The question considered here is which of 11 crystals of two elements reaches a mean nearest-neighbour distance of 2.559 Å to within 0.020 Å. Calculations in GPAW 26.7.0 with revPBE address it, candidate by candidate.

The mean atomic mass of each candidate is already known and is listed in the following table.

| candidate | structure | mean atomic mass (u) |
|---|---|---|
| SnO2 | P4_2/nmc | 50 |
| Al2Co | CdI2 type | 38 |
| Ge2Sn | P3m1 | 88 |
| CoSi | CsCl type | 44 |
| CoSi2 | fluorite | 38 |
| TiW2 | I4/mmm | 139 |
| TiNi3 | Cu3Au type | 56 |
| TaW3 | Fm-3m | 183 |
| Cu2Pt | P-3m1 | 107 |
| Si3Ge | P-3m1 | 39 |
| SiSn | P-3m1 | 73 |

The choice of candidates draws on earlier results for crystals of two elements, which indicate that a higher mean atomic mass mostly goes together with a larger mean nearest-neighbour distance. The calculation for Al2Co, taken first, gives 2.478 Å. Since the result falls short of the target, the next candidate is chosen with a higher mean atomic mass. This is TiNi3, with a mean atomic mass of 56 u, and its calculation yields 2.568 Å. The result matches the target of 2.559 Å within the tolerance, so this crystal is identified as the one sought.